Finding the pressure that gives Al2InAs2P (I-4m2) a chosen mean nearest-neighbour distance

For Al2InAs2P (I-4m2), the mean nearest-neighbour distance depends on the pressure. The search seeks a mean nearest-neighbour distance of 2.4474 Å, within 0.0010 Å. The calculations use VASP with r2SCAN. Runs can be made at 0, 0.5, 1 and 2 GPa only.

A first calculation at 0 GPa yields 2.4585 Å. The last result was too high. In general, pressure usually brings the atoms closer together. This led to 0.5 GPa as the next setting, with a result of 2.4530 Å. The last two runs define a straight line. It meets the target at about 1.01 GPa. The next run is at 1 GPa, the nearest setting. The result is 2.4477 Å. At 1 GPa, the result of 2.4477 Å meets the target of 2.4474 Å. The search ends after three runs.